### Longitudinal speed of sound as a selection criterion for crystals of space group R3 that contain oxygen

Candidates are drawn from 11 crystals of space group R3 that contain oxygen, and for each in turn the longitudinal speed of sound is calculated with MACE-MPA-0 in MACE 0.3.16. The aim is a value of 5.1 km/s, within 0.1 km/s. The mean atomic mass of each candidate is already known and is listed below.

| candidate | mean atomic mass (u) |
|---|---|
| ScTiFe2O6 | 30.1 |
| HfTiAlCuO6 | 41.3 |
| Li2TaSbO6 | 41.3 |
| La5ScO9 | 58.9 |
| NaTaNbAgO6 | 50.1 |
| MgHfZnSiO6 | 39.2 |
| Mg2SiGeO6 | 24.5 |
| Sc2AlGaO6 | 28.3 |
| Mg2ZrTiO6 | 28.4 |
| Ti3AlO6 | 26.7 |
| Cr2BiSbO6 | 53.1 |

In earlier results for crystals of space group R3 that contain oxygen, those with a higher mean atomic mass have mostly shown a lower longitudinal speed of sound. The search makes use of this. For Mg2SiGeO6, the first candidate, the longitudinal speed of sound comes out at 8.6 km/s. The result exceeds the target. The next candidate is therefore Cr2BiSbO6, whose mean atomic mass is higher at 53.1 u, and it yields 5.1 km/s. With the target of 5.1 km/s met within the tolerance, the search ends here, after two runs, with this crystal.